Determination of the biaxial strain in the (10-10) plane at which NiAs (NiAs type) attains a specified maximum zone-centre phonon frequency without LO shift

At which biaxial strain in the (10-10) plane does the maximum zone-centre phonon frequency without LO shift of NiAs (NiAs type) come to 258.30 cm⁻¹, to within 2.00 cm⁻¹? This is answered here by PET-OMat-S calculations using UPET. The available settings are restricted to -1, 0, +1 and +2 %.

Starting at 0 %, the calculation yields 271.75 cm⁻¹. The value is above the target, and the direction of change is not yet known, so +2 % is tried next. It gives 244.29 cm⁻¹. A linear estimate from the last two results places the target near +1.0 %. The closest setting available is +1 %, which yields 257.65 cm⁻¹. The result agrees with the target, 258.30 cm⁻¹, to within the tolerance. The search is therefore stopped.